**Tuning the density of MoS2 (R3m) through the biaxial strain in the (0001) plane**

To find the biaxial strain in the (0001) plane at which MoS2 (R3m) attains a density of 5.074 g/cm³, within 0.010 g/cm³, we performed a series of rev-vdW-DF2 calculations with Quantum ESPRESSO 7.5. Since runs are possible only at -1.5, -0.75, 0, +0.75 and +1.5 %, the answer is restricted to these values.

At 0 %, the initial run gives 4.964 g/cm³. It is known that stretching a crystal usually lowers its density. As the current result was too low, this pointed to −0.75 % as the next setting, and the run there gave 5.016 g/cm³.

A straight line through the last two results reaches the target at about −1.59 %. The nearest available setting is −1.5 %, which gives 5.069 g/cm³. The result is thus within the tolerance, and the search concluded after three runs in total.

A complete record of the runs discussed above is given in the table that follows, in the order of their execution.

```
strain (%),density (g/cm³)
0,4.964
-0.75,5.016
-1.5,5.069
```